For Ta3Al3N8 (P-6), the question was at which pressure its minimum direct gap would equal 1.67 eV, within 0.02 eV. It was answered with PBE calculations run in CP2K. Relaxed structures were taken from prior LDA calculations. The calculations could be set up only at the following settings: 0, 5, 10 and 15 GPa.

The first calculation was done at 0 GPa and gave 1.73 eV. Starting from an extreme setting gave a value that was too high. With every remaining setting on one side, 10 GPa was tried next, and the result was 1.58 eV.

The straight line through the two latest points met the target at about 4.0 GPa. At 5 GPa, the nearest available setting, the result was 1.67 eV. The result matched the target of 1.67 eV within the tolerance, and no further runs were made.